## Finding the pressure that gives WP (Pnma) a target lattice parameter b

The target is a lattice parameter b of 3.206 Å for WP (Pnma), within 0.004 Å. We calculate with PET-MAD-S 1.6 in UPET to locate the pressure that gives it. Runs are available at 0, 3, 6 and 12 GPa and at no other setting.

A first calculation at 0 GPa gives 3.250 Å.

The value so far is too high. Since pressure usually shortens the lattice parameters, the search moves to 3 GPa, which gives 3.228 Å.

Drawing a straight line through the last two results places the target near 6.0 GPa. We take 6 GPa, the nearest setting we can use, and obtain 3.208 Å.

That meets the target of 3.206 Å within the tolerance, and the search stops after three runs.